To find the pressure that gives GaAuTe2 (R-3m) a lattice parameter a of 4.080 Å (within 0.004 Å), I ran UPET 0.3.1 with PET-OMat-S at several settings. We can only run it at 0, 1, 2 and 4 GPa.

The starting point was 1 GPa, which gave 4.141 Å. The value is too high. From physics, pressure usually shortens the lattice parameters. So the next run uses 4 GPa. The result is 4.081 Å. This lies within the tolerance of the target. The search took two runs.